### A search for a wanted net spin moment per atom among crystals of three elements

Which of 16 crystals of three elements has a net spin moment per atom of 1.0 μB, within 0.1 μB? Calculations in VASP with PBE answer this, one candidate after another.

Earlier calculations give the mean nearest-neighbour distance of each candidate. The table lists them.

```
candidate              mean nearest-neighbour distance (Å)
GdInPb (P6_3/mmc)                                     3.22
FeCo2Se4 (C2/m)                                       2.39
ErTaO4 (I-4m2)                                        2.03
AlFe3B (Pm-3m)                                        2.07
Fe3Co5B4 (Amm2)                                       2.10
Ti2CoCu (P4/nmm)                                      2.56
MnFeB (Fmmm)                                          2.14
CoNi3N (R3m)                                          1.74
NbMoO4 (I-4m2)                                        2.03
GdY2Fe9 (R3m)                                         2.58
FeCo2S4 (C2/m)                                        2.24
Be3CuO4 (Amm2)                                        1.67
MnFe3Ni4 (I4/mmm)                                     2.53
Fe2NiPt3 (P2/m)                                       2.67
MgFe2B2 (I4/mmm)                                      2.09
TbNiSb (half-Heusler)                                 2.77
```

Within crystals of three elements, crystals with a larger mean nearest-neighbour distance mostly show a larger net spin moment per atom. This comes from earlier results. It guides which candidate we try.

1. The first candidate is Be3CuO4. Its net spin moment per atom comes out at 0.1 μB.
2. The value is too low. We therefore choose a crystal with a larger mean nearest-neighbour distance. That crystal is MnFeB, with 2.14 Å. It gives 0.9 μB.

This is within the tolerance of the target. This crystal is the one we were looking for.